Which crystal has a bulk modulus of 47.56 GPa, within 8.00 GPa? There are 14 crystals of space group Pmma to choose from. We calculate the bulk modulus for one at a time, with PET-MAD-S 1.6 in UPET. From earlier calculations, each candidate has a known volume per atom. The table gives them.

```
candidate  volume per atom (Å³)
SiGe                       21.4
SrCd4Ir                    23.7
TaNbPd2                    16.5
NbWAsC                     14.2
GeSn                       29.1
NbWCO                      11.1
CuPdSn2                    19.5
VMoC2                       9.9
HfWO5                      12.6
TiNbSi4                    14.4
Pt2SiGe                    15.4
IrMoO5                     11.5
VWB4                        8.2
WMo3                       15.9
```

Earlier results for crystals of space group Pmma show that those with a larger volume per atom mostly have a lower bulk modulus. We use this to choose the next candidate.

For TiNbSi4, the first candidate, we get 142.11 GPa.

This is too high. So we pick a crystal with a larger volume per atom: SiGe, with 21.4 Å³. It gives 77.68 GPa.

Fit a straight line to the last two results. The target then lies at a volume per atom of roughly 24.7 Å³. So we take SrCd4Ir, whose volume per atom is 23.7 Å³. It gives 51.21 GPa.

The search ends here, since this crystal is the one we looked for.